# Crystals of space group Pnma that contain sulfur screened by minimum direct gap

The target was a minimum direct gap of 1.86 eV, within 0.03 eV, among 8 crystals of space group Pnma that contain sulfur. Each candidate was calculated separately with HSE06 in VASP. Before these calculations, all structures had been relaxed using PBE+D3(BJ). Each candidate was listed with its mean atomic mass, which was known beforehand.

| candidate | mean atomic mass (u) |
|---|---|
| CuSbS2 | 62.4 |
| Sb2S3 | 67.9 |
| BiSI | 122.6 |
| YCuS2 | 54.1 |
| BiSBr | 107.0 |
| SbSI | 93.6 |
| Bi2S3 | 102.8 |
| CuBiS2 | 84.2 |

The choice of candidates followed earlier results for crystals of space group Pnma that contain sulfur, in which a higher mean atomic mass mostly came with a larger minimum direct gap.

1. SbSI was calculated first and gave 2.29 eV.
2. This was too high, so a crystal with a lower mean atomic mass came next: CuSbS2, with 62.4 u. It gave 1.86 eV.

With this result, the crystal that had been sought was found after two runs.